# The heat capacity at 300 K across crystals of three elements and the choice of a candidate

In this protocol the heat capacity at 300 K of 16 crystals of three elements is calculated one crystal after the other with PBEsol in VASP until one of them reaches 24.28 J/(K·mol of atoms) within 0.30 J/(K·mol of atoms).

Values of the volume per atom from earlier calculations are available for all candidates and are listed below.

| candidate | structure | volume per atom (Å³) |
|---|---|---|
| CoCuO2 | R-3m | 9.66 |
| TiTa2C3 | Immm | 10.64 |
| Cd3TeSe2 | P-3m1 | 23.90 |
| TiTaN2 | P-3m1 | 10.16 |
| K2CuP | Cmcm | 25.42 |
| Ca4Se3S | Pm-3m | 24.64 |
| CsAu3Se2 | P-3m1 | 29.56 |
| Cs3RbBr4 | Pm-3m | 45.26 |
| NiCu2Ag | P4/mmm | 12.41 |
| TiAl2B6 | R-3m | 8.43 |
| CaCd3F8 | Pm-3m | 13.16 |
| MgCd2Se3 | P3m1 | 27.53 |
| In4SbP3 | I-42m | 27.46 |
| Sc3InN4 | Pm-3m | 11.57 |
| ScAgSn | half-Heusler | 22.10 |
| RbYO2 | R-3m | 16.73 |

Among crystals of three elements, a larger volume per atom has in earlier results mostly gone together with a higher heat capacity at 300 K. The search uses this to decide which candidate to try.

The calculation for Cs3RbBr4, the first candidate, yields 26.22 J/(K·mol of atoms).

Since the result lies above the target, we turn to a crystal with a smaller volume per atom, namely CsAu3Se2 at 29.56 Å³. It gives 25.06 J/(K·mol of atoms).

By a straight line through the last two results, the target lies near a volume per atom of 19.00 Å³. RbYO2 comes closest among the rest (16.73 Å³) and gives 22.15 J/(K·mol of atoms).

From the last two results on a straight line, the target lies at about 26.12 Å³ in volume per atom. The run on K2CuP (25.42 Å³) gives 24.60 J/(K·mol of atoms).

The straight line through the last two results hits the target near 24.28 Å³ in volume per atom. Of the crystals left, Ca4Se3S is nearest, with 24.64 Å³. It comes out at 24.09 J/(K·mol of atoms).

With this value inside the tolerance, the crystal sought has been found, and the search ends after five runs.